Search log for Te (P3_121): which biaxial strain in the (0001) plane gives a density of 6.13 g/cm³, with a tolerance of 0.02 g/cm³? Each point is a PBE calculation in VASP 6.6.1. Available settings for the runs: -2, -1, 0, +1 and +2 %, and no others.

First run at 0 %: 6.05 g/cm³. Because stretching a crystal usually lowers its density, a value that is too low means stepping toward -2 %. Result: 6.22 g/cm³. Fitting a straight line to the last pair of runs points to about -0.9 %. At -1 %, the nearest setting on offer, the result is 6.14 g/cm³. That is within tolerance, so the search stops here.